Using PW91 in SIESTA 5.4.2, I searched for the biaxial strain in the (001) plane at which the calculated Fermi velocity of FeNiRu2 (C2/m) equals 3.511 ×10⁵ m/s to within 0.010 ×10⁵ m/s. I took the crystal structures from earlier relaxations performed with PBEsol. Calculations can be carried out only at the following settings: -2.4, -1.2, 0, +1.2 and +2.4 %.

I began at +1.2 % and obtained 3.571 ×10⁵ m/s. The result is too high, but one point cannot show the direction of change, so I added a run at -1.2 %. This gave 3.678 ×10⁵ m/s. A linear estimate from the last two runs places the target near +2.5 %. I therefore ran at +2.4 %, the closest setting available, and obtained 3.510 ×10⁵ m/s. The result agrees with the target within the tolerance, and the search was complete after three runs.